Using UPET with PET-OMat-S, we calculate the formation energy of 8 crystals that contain titanium one by one until one comes to −1.273 eV/atom, within 0.020 eV/atom. For each candidate, the mean nearest-neighbour distance is known from earlier calculations and is shown below.

| candidate | structure | mean nearest-neighbour distance (Å) |
|---|---|---|
| TiPt3 | Cu3Au type | 2.79 |
| Ti2Al5Ag | P2 | 2.77 |
| Ti2Si3Ge | P2/c | 2.57 |
| Ti2NiIrGe2 | Pmn2_1 | 2.50 |
| TiNiSi2 | P4/mmm | 2.60 |
| TiS2 | Fd-3m | 2.43 |
| TiAl2Co | Heusler | 2.62 |
| TiAl6W | C2/m | 2.70 |

Earlier results for crystals that contain titanium show that those with a larger mean nearest-neighbour distance mostly have a higher formation energy. This guides the choice of candidates.

The first result, for TiAl6W, is −0.288 eV/atom.

Since the value is above the target, we turn to TiS2, with a smaller mean nearest-neighbour distance of 2.43 Å. It returns −1.271 eV/atom.

This crystal falls within the tolerance and is therefore the match. The search took two runs.